Selecting from single layers by minimum direct gap

The question here is which of 14 single layers has a minimum direct gap of 1.1 eV, within 0.1 eV. The minimum direct gap was calculated with r2SCAN+D4 in the unnamed plane-wave code, for one candidate at a time.

Earlier calculations give the mean nearest-neighbour distance of every candidate. These values are collected in the table below.

| candidate | mean nearest-neighbour distance (Å) |
|---|---|
| CdCl2 | 2.643 |
| LuInAsCl | 2.795 |
| InSe | 2.645 |
| In2SeS | 2.584 |
| Bi4SeS5 | 2.778 |
| Cu2SO4 | 1.586 |
| AlN | 1.791 |
| GaInS2 | 2.430 |
| GaN | 1.835 |
| Sb2Te3 | 3.027 |
| MgCdI4 | 2.949 |
| In6Te2Se3S | 2.643 |
| BN | 1.443 |
| NaLuAsCl | 2.782 |

The choice is guided by earlier results for single layers: those with a larger mean nearest-neighbour distance mostly have a smaller minimum direct gap.

Starting with MgCdI4, we obtain a minimum direct gap of 3.0 eV.

The value lies above the target. A crystal with a larger mean nearest-neighbour distance is therefore next: Sb2Te3, whose mean nearest-neighbour distance is 3.027 Å. It gives 1.1 eV.

This crystal satisfies the target of 1.1 eV, which ends the search.